This search concerns TaWC (P3m1). We want its mean nearest-neighbour distance to come to 2.0876 Å, within 0.0005 Å, by choosing the thickness of a film with (11-20) faces. Each setting is calculated with PET-OMAD-S in UPET 0.3.1. Only a fixed set of settings is available. These are 4.6, 6.1, 7.7 and 9.2 Å.

A first run at 9.2 Å gives 2.0973 Å.

The first run used the setting at one end of the range, and its result was too high. Only settings on one side of it are left. The next run uses 6.1 Å. It gives 2.0877 Å.

The value lies within the tolerance. We stop after two runs.